Goal: the biaxial strain in the (001) plane that brings the density of ScNi (CsCl type) to 5.56 g/cm³, within 0.02 g/cm³. Each run is a calculation with MACE-MPA-0 in MACE 0.3.16. The setup allows runs at -3, -1.5, 0, +1.5 and +3 %, with no settings in between or beyond these.

First run: at 0 %, the value is 5.38 g/cm³. So far the result is too low. It is known that stretching a crystal usually lowers its density. That points to -1.5 % as the next setting, and it gives 5.47 g/cm³. The straight line through the two latest points crosses the target at roughly -3.0 %. At -3 %, the nearest setting, the value is 5.57 g/cm³. This meets the target of 5.56 g/cm³ within the tolerance, which ends the search.